Calculations with r2SCAN in the unnamed plane-wave code are performed on one candidate at a time to find which of 9 films with (10-10) faces that contain phosphorus has an ionisation energy of 5.135 eV, within 0.030 eV.

Earlier calculations provide the mean nearest-neighbour distance for each candidate, as summarized below.

| candidate | crystal structure | film | mean nearest-neighbour distance (Å) |
|---|---|---|---|
| AlP(10-10) | wurtzite | 6.7 Å | 2.297 |
| BaNaP(10-10) | P-62m | 20.4 Å | 3.073 |
| Al3In3Sb2AsP3(10-10) | P31m | 18.9 Å | 2.499 |
| In6PN5(10-10) | P31m | 10.9 Å | 2.151 |
| In6SbAs2P3(10-10) | P31m | 13.0 Å | 2.575 |
| Al3In3SbAs3P2(10-10) | P31m | 18.6 Å | 2.469 |
| In6SbAs3P2(10-10) | P31m | 19.3 Å | 2.596 |
| Ga2InP3(10-10) | P6_3mc | 10.2 Å | 2.369 |
| GaP(10-10) | wurtzite | 10.0 Å | 2.312 |

The choice of candidates was guided by earlier results for films with (10-10) faces that contain phosphorus, according to which those with a larger mean nearest-neighbour distance mostly show a lower ionisation energy.

Calculation of In6SbAs3P2(10-10) as the first candidate yields 5.090 eV. The result lies below the target. Accordingly, In6SbAs2P3(10-10), whose mean nearest-neighbour distance of 2.575 Å is smaller, is calculated next and gives 5.154 eV. This crystal is therefore the one that was sought, and the search was concluded after two runs.